Here I looked for the biaxial strain in the (110) plane that gives CaSn3 (Cu3Au type) a volume per atom of 27.38 Å³, allowing a deviation of 0.10 Å³. All runs used r2SCAN in the unnamed plane-wave code. Since the calculations can only be done at -3, -1.5, 0, +1.5 and +3 %, the question really comes down to which of these settings gets closest.

Starting at 0 %, the value is 26.60 Å³. The current result is too low, and stretching a crystal usually gives it more volume. Putting those two together, the next setting to try was +3 %. It gave 27.74 Å³. Drawing a straight line through the last two results puts the target at roughly +2.1 %. The closest setting I could use is +1.5 %, and it gives 27.16 Å³. No setting hits the target. The results for +1.5 % and +3 %, which are neighbours in the range, bracket 27.38 Å³, but neither is within the tolerance. The closer of the two is +1.5 %, at 27.16 Å³. A straight line between them reaches 27.38 Å³ at about +2.1 %.